### Searching among crystals of four elements for a chosen band gap

Which of 10 crystals of four elements has a band gap of 1.269 eV, within 0.100 eV? Calculations with HSE06 in VASP are run for one candidate at a time. The atomic positions and cell shapes had been optimised with PBEsol in advance. The mean atomic mass of each candidate needs no new calculation. It is given in the table below.

| candidate | structure | mean atomic mass (u) |
|---|---|---|
| Sc3Ga2InN6 | P3m1 | 39.43 |
| RbTiCuN2 | P-4m2 | 44.98 |
| MgAg2GeS4 | Aem2 | 55.11 |
| Ca4BiSbO | I4mm | 72.44 |
| ZnCdAsI | R3m | 94.90 |
| NbVIn2O8 | P2 | 41.79 |
| NaZr2BiO6 | P4/mmm | 51.04 |
| Bi4PClO4 | C2/m | 96.63 |
| Sc2PdPtSb2 | P-4m2 | 105.82 |
| MgZn3Cd2O6 | R3 | 45.10 |

Among crystals of four elements, a higher mean atomic mass mostly goes with a smaller value of the band gap, according to earlier results. The search uses this relation. The first candidate is MgZn3Cd2O6. Its band gap comes out as 2.240 eV. The value exceeds the target, so the search moves to a higher mean atomic mass. The next candidate, Ca4BiSbO, has 72.44 u. It yields 1.514 eV. The target lies below this value. The next crystal should have a higher mean atomic mass, and ZnCdAsI, at 94.90 u, is chosen. Its result is 0.524 eV. The search ends without a match. The results so far and the rule that guided the search put the mean atomic mass of the wanted crystal between 72.44 u and 94.90 u. None of the untried candidates falls in that range. The closest result was that of Ca4BiSbO, at 1.514 eV.